Among 10 crystals that contain indium, we look for a shear modulus of 32.5 GPa, within 0.8 GPa. The shear modulus of each candidate is calculated in turn, with PET-OMAD-S in UPET. From earlier calculations we already know the volume per atom of every candidate. These values are collected in the following table.

| candidate | volume per atom (Å³) |
|---|---|
| In5Sb4P (R3m) | 32.64 |
| GaIn2Sb2As (Imm2) | 30.27 |
| GaInS3 (P6_3/mmc) | 20.94 |
| In3SbAs2 (Imm2) | 30.23 |
| Ga2In4Sb5As (P3m1) | 31.48 |
| Cs2InAgI6 (P4/mmm) | 40.33 |
| MgAlIn3CdS8 (R3m) | 21.61 |
| La6MgIn (P4/mmm) | 31.22 |
| Ti3InC (Pm-3m) | 14.81 |
| Ga3InSbP3 (Pmm2) | 23.23 |

Earlier results for crystals that contain indium show that those with a larger volume per atom mostly have a lower shear modulus. We use this to guide the choice. We begin with La6MgIn, which gives 13.0 GPa. The result is below the target, so the next candidate should have a smaller volume per atom. We take Ga3InSbP3, whose volume per atom is 23.23 Å³, and get 32.5 GPa. This result agrees with 32.5 GPa within the tolerance, and the search ends with this crystal after two runs.